# Screening crystals of space group R-3m for a target Grüneisen parameter

This search looked for a crystal among 9 crystals of space group R-3m whose Grüneisen parameter was 1.26 to within 0.04. Each candidate was calculated separately with r2SCAN in VASP 6.6.1.

Values of formation energy for each candidate, taken from earlier calculations, were as follows.

```
candidate  formation energy (eV/atom)
CoPdO2                         -1.098
CaHgO2                         -1.918
InBiTe2                        -0.292
ZrAl2B6                        -0.284
CoPtO2                         -1.095
ScInTe2                        -1.004
MgHgO2                         -1.704
Zr2AlB6                        -0.668
GaSb                           -0.149
```

In earlier results for crystals of space group R-3m, a larger Grüneisen parameter was mostly found where the formation energy was higher. This trend guided the search.

1. The first calculation, for InBiTe2, gave 1.96.
2. Being too high, the value called for a crystal with a lower formation energy. CoPdO2, at -1.098 eV/atom, was chosen and gave 1.37.
3. The value was too high. The search moved to a lower formation energy with MgHgO2 (-1.704 eV/atom), which gave 1.25.

The search ended with MgHgO2, which gave 1.25 and met the target of 1.26.